Which of the crystals of space group Pmm2 has the wanted minimum direct gap

Which of 9 crystals of space group Pmm2 has a minimum direct gap of 2.50 eV, within 0.07 eV? We calculated the minimum direct gap one candidate at a time with LAK in VASP. Earlier calculations give the volume per atom of each candidate, listed below.

| candidate | volume per atom (Å³) |
|---|---|
| KScSn2O6 | 13.8 |
| Sr2TiSnO6 | 13.0 |
| Ca3SbAs | 37.1 |
| ZrHfSn2O6 | 14.7 |
| CaHf2PbO6 | 14.2 |
| Na2TaNbO6 | 12.8 |
| GaIn3As3P | 27.6 |
| Al4SbAs3 | 25.2 |
| SrCaAsI | 45.3 |

Earlier results for crystals of space group Pmm2 show that those with a larger volume per atom mostly have a smaller minimum direct gap, which guides the choice among these candidates. Starting with Sr2TiSnO6, we obtain 3.13 eV. Since the result is too high, we chose Al4SbAs3, whose volume per atom is larger at 25.2 Å³, and obtained 1.52 eV. Joining the last two results by a straight line suggests a volume per atom of roughly 17.8 Å³. The closest remaining candidate is ZrHfSn2O6, at 14.7 Å³, which yields 2.43 eV. That is close enough to the target, 2.50 eV, and the search ends with this crystal after three runs.